# Screening crystals of space group P3m1 that contain sulfur for a target band gap

This search covers 9 crystals of space group P3m1 that contain sulfur. The target band gap is 0.864 eV, with a tolerance of 0.030 eV. One candidate at a time is calculated with PBE+rVV10L, using VASP 6.6.1.

The table below gives the volume per atom for each candidate. These values come from earlier calculations.

```
candidate  volume per atom (Å³)
PtSnS4                    21.66
Ti2SeS3                   20.20
WMoTe2SeS                 22.16
Mo2SeS3                   18.79
Be2CdHgS4                 19.74
WTeS                      21.76
Mo2TeSeS2                 20.52
TiTeS                     23.18
HfTeS                     26.40
```

Earlier results for crystals of space group P3m1 that contain sulfur show a pattern. Those with a larger volume per atom mostly have a smaller band gap. This guides our choice among them. First, Ti2SeS3 is calculated. Its band gap is 0.000 eV. This result is too low. A crystal with a smaller volume per atom is tried next. That is Mo2SeS3, with a volume per atom of 18.79 Å³. It gives 0.861 eV. This value is close enough to 0.864 eV. The search is complete after two runs.